Search among crystals that contain sulfur for a target shear modulus

The aim was to find which of 11 crystals that contain sulfur had a shear modulus of 14.7 GPa, within 0.5 GPa. The shear modulus was calculated with PET-OMat-S in UPET for one candidate at a time.

Previously calculated values of the mean nearest-neighbour distance for the candidates were as follows.

| candidate | structure | mean nearest-neighbour distance (Å) |
|---|---|---|
| Mg2Cd4SeS5 | P3m1 | 2.53 |
| Zn3TeSeS | Imm2 | 2.48 |
| Zn2TeS | P-4m2 | 2.47 |
| Cd8TeSe4S3 | R3m | 2.63 |
| FeTeS | Pmn2_1 | 2.37 |
| Zn5TeSeS3 | R3m | 2.41 |
| Hg8Se3S5 | P3m1 | 2.62 |
| Zn2CdS3 | P6_3mc | 2.39 |
| Sn3PbSeS3 | P4/mmm | 2.97 |
| Zn2Cd3Te2Se2S | Cm | 2.57 |
| AlAgSeS | Cc | 2.38 |

Earlier work on crystals that contain sulfur had shown a general tendency for a larger mean nearest-neighbour distance to accompany a lower shear modulus, and the search followed this tendency.

Zn5TeSeS3 was calculated first, and its shear modulus was found to be 28.0 GPa.

The value lay above the target, so the search moved to a larger mean nearest-neighbour distance. For Mg2Cd4SeS5, with 2.53 Å, the calculation gave 17.2 GPa.

A straight line through the last two results put the target at a mean nearest-neighbour distance of about 2.56 Å. Of the candidates left, Zn2Cd3Te2Se2S came nearest, at 2.57 Å, and it gave 18.0 GPa.

The result for Zn2Cd3Te2Se2S moved away from the target, contrary to the rule of thumb, which showed that the mean nearest-neighbour distance was not the only factor. Being too high, the result led to the choice of Cd8TeSe4S3, a crystal with a larger mean nearest-neighbour distance of 2.63 Å, which yielded 14.8 GPa.

The crystal was therefore the one sought, and the search concluded.